Question: which of 13 crystals that contain scandium has a density of 8.1 g/cm³, within 0.1 g/cm³? We calculate the density with PBE in the unnamed code, one candidate at a time.

Known beforehand, the mean atomic mass of the candidates:

| candidate | structure | mean atomic mass (u) |
|---|---|---|
| YScAl3GaN6 | C2 | 30.71 |
| ScGaInN3 | C2/m | 45.25 |
| Sc8Al2GaInN12 | P-1 | 31.93 |
| Sc2SeC | R3m | 45.22 |
| ScGa3O6 | R-3 | 35.01 |
| Y2ScAlN4 | P-42m | 38.22 |
| Sc4AlGaN6 | C2 | 30.05 |
| ScBi3Se2O4 | Amm2 | 89.38 |
| ScAl3N4 | Pm-3m | 22.74 |
| YSc4AlN6 | C2/m | 31.65 |
| KScAl2Au2 | Cm | 88.66 |
| ScTi2V | Pmm2 | 47.91 |
| NaSc2CuTe4 | P4/mmm | 85.86 |

For crystals that contain scandium, earlier results point one way: a higher mean atomic mass mostly comes with a higher density. The choice of candidate follows this.

The first run, for NaSc2CuTe4, gives 5.5 g/cm³.

Below target. Next is ScBi3Se2O4, with a higher mean atomic mass of 89.38 u. Result: 8.1 g/cm³.

This crystal meets the condition, and the search ends here.